Runs with PBE in VASP determine at which strain along [100] under uniaxial stress the band gap of AlGaO3 (C2/m) comes to 3.38 eV, within 0.01 eV. Before the calculations, each structure was relaxed with PBEsol. Results can be obtained for -1.6, -0.8, 0, +0.8 and +1.6 %, but not for intermediate or other settings.

We start at +0.8 % and obtain 3.40 eV. This is too high, and one run does not show which way to go. A second run at -0.8 % gives 3.45 eV. A linear estimate from the last two runs gives about +1.44 %. The closest setting available is +1.6 %, which yields 3.38 eV. The result is within tolerance, which ends the search after three runs.